Finding the biaxial strain in the (100) plane that gives a target density for Ba3HfTi2O9 (Pmm2)

The aim is the biaxial strain in the (100) plane at which Ba3HfTi2O9 (Pmm2) has a density of 6.69 g/cm³ (tolerance 0.02 g/cm³). Runs were done with PBE in VASP. There are no runs outside -2.4, -1.2, 0, +1.2 and +2.4 %, so intermediate settings cannot be checked.

At 0 % the result is 6.65 g/cm³. Current result: too low. Stretching a crystal usually lowers its density, so the correction points one way, and -1.2 % is the next run. It gives 6.76 g/cm³. Neither -1.2 % nor 0 % gets within the tolerance, although the two are neighbours and their results enclose 6.69 g/cm³. Closest: 0 % (6.65 g/cm³). If the value varied linearly between them, the target would be reached at about -0.4 %.